### The band gap of crystals of two elements and the choice of a suitable crystal

Among 14 crystals of two elements, one is sought whose band gap equals 1.7 eV within 0.2 eV. The candidates are calculated one after the other with LDA in GPAW 26.7.0. The crystal structures had been relaxed with r2SCAN+D3(BJ) before these calculations.

Already known for all candidates is the mean atomic mass, listed in the table below.

| candidate | structure | mean atomic mass (u) |
|---|---|---|
| HCl | Cmc2_1 | 18.23 |
| GaTe | C2/m | 98.66 |
| TaS2 | P6_3/mmc | 81.69 |
| HgF | zinc blende | 109.79 |
| Te2C | Cmce | 89.07 |
| PtS2 | CdI2 type | 86.40 |
| HgF | wurtzite | 109.79 |
| BS | R-3m | 21.44 |
| C5F4 | P2_1/c | 15.12 |
| SiI3 | C2/m | 102.20 |
| SnS2 | I-42d | 60.94 |
| ZrF4 | Ccce | 33.44 |
| CS2 | rutile | 25.38 |
| SiS | Cmc2_1 | 30.07 |

Among crystals of two elements, the band gap has in earlier results mostly fallen as the mean atomic mass rises, and the search is guided accordingly.

1. The first candidate is C5F4, whose band gap comes out as 2.9 eV.
2. The value is too high. Taking ZrF4 next, whose mean atomic mass is 33.44 u and thus higher, gives 5.3 eV.
3. For ZrF4, the result moved in the wrong direction, which shows that the mean atomic mass is not the sole guide. The search is continued. Since the value is too high, a candidate with a higher mean atomic mass is chosen, namely HgF (zinc blende) (109.79 u). The calculation gives 0.0 eV.
4. The last two results suggest, by a linear estimate, a mean atomic mass of about 85.30 u. PtS2 is closest among those left, at 86.40 u. It yields 0.5 eV.
5. Since the value is too low, a candidate with a lower mean atomic mass is chosen, namely SnS2 (60.94 u). The calculation gives 1.6 eV.

With 1.6 eV, SnS2 meets the target of 1.7 eV. In total, five runs were needed.